Question: at which biaxial strain in the (0001) plane does the mean nearest-neighbour distance of BaTiTe3 (P6_3/mmc) reach 2.983 Å, within 0.002 Å? Calculations with PBE in Quantum ESPRESSO are used to answer it. The settings at which a run can be performed are -2, -1, 0, +1 and +2 %, and no intermediate values are available.

The search starts at -2 %, which gives 2.975 Å.

With the result too low, the search turns to the side indicated by physics: stretching a crystal usually moves its atoms apart. Accordingly, 0 % is run next and returns 2.998 Å.

The last two runs define a straight line that meets the target at about -1.3 %. At -1 %, the nearest setting available, the result is 2.987 Å.

No available setting meets the target. The neighbouring settings -2 % and -1 % give results on either side of 2.983 Å, both outside the tolerance. Closest is -1 %, with 2.987 Å. Linear interpolation between the two places the target at about -1.3 %.